Locating a crystal with a given volume per atom among crystals of three elements

Which of 14 crystals of three elements has a volume per atom of 14.1 Å³, to within 0.5 Å³? The volume per atom is calculated for one candidate at a time, with PET-OMAD-S in UPET 0.3.1. The table below lists the mean atomic mass of each candidate, which is already known.

| candidate | structure | mean atomic mass (u) |
|---|---|---|
| Zr2CN | P4mm | 52 |
| Hg2SeS | R3m | 128 |
| GaInS3 | C2/m | 56 |
| HfZnAu2 | Heusler | 159 |
| ZnCu2O4 | I4_1/a | 37 |
| ScAl3C3 | P6_3/mmc | 23 |
| Ti3Nb3C4 | P3m1 | 47 |
| SrCa3F8 | Pm-3m | 30 |
| TlNi2S2 | I4/mmm | 77 |
| Ni3PtSi8 | Pm-3m | 50 |
| YV6Sn6 | P6/mmm | 85 |
| In2AuP3 | P3m1 | 87 |
| Cu4ICl3 | P-43m | 61 |
| Li2MoO4 | spinel | 25 |

Earlier results for crystals of three elements show that those with a higher mean atomic mass mostly have a larger volume per atom, and we use this to guide the choice.

The first candidate is HfZnAu2, whose volume per atom comes out at 17.1 Å³. The value lies above the target, and the next choice is therefore Hg2SeS, with a lower mean atomic mass of 128 u. Its result is 27.0 Å³. This result for Hg2SeS goes against the rule of thumb, moving away from the target. The mean atomic mass is evidently not the only factor, so the search goes on. Since the value is too high, we try SrCa3F8, whose mean atomic mass is lower at 30 u. The result is 13.9 Å³. This crystal meets the requirement, so no further candidates need to be checked.